Using PBEsol in the unnamed code, we calculate the elastic constant C12 of 14 crystals of four elements one after the other until one reaches 128 GPa within 8 GPa. For each candidate, the mean nearest-neighbour distance is already known from previous calculations. The table collects these values.

```
candidate           mean nearest-neighbour distance (Å)
SrHfTi2O6 (P4/mmm)                                2.053
Zr3NbC2N2 (R-3m)                                  2.265
TiTaAlRh (P4mm)                                   2.721
MgGeAsN (P3m1)                                    2.052
TaNb2MoC2 (P3m1)                                  2.152
Cd4Te2SeS (P3m1)                                  2.652
Ti2VCN2 (I4/mmm)                                  2.069
Ba2TaRuO6 (P4/mmm)                                2.144
ZnTlAsSe (R3m)                                    2.507
NbGaRhRu (P4mm)                                   2.612
In4GeSb2Se (I-42m)                                2.689
CaSn3Se3S (Pm-3m)                                 2.944
HfTiCO (P4/mmm)                                   2.191
Mg2Cd2HgTe5 (R3m)                                 2.798
```

The choice of the next candidate follows a trend seen in earlier results for crystals of four elements: a larger mean nearest-neighbour distance mostly comes with a lower elastic constant C12.

The search starts with ZnTlAsSe. Its elastic constant C12 is 38 GPa.

Since the result falls short of the target, the next candidate has a smaller mean nearest-neighbour distance. We take Ba2TaRuO6 (2.144 Å) and find 131 GPa.

The result meets the target of 128 GPa, so this crystal is the one sought.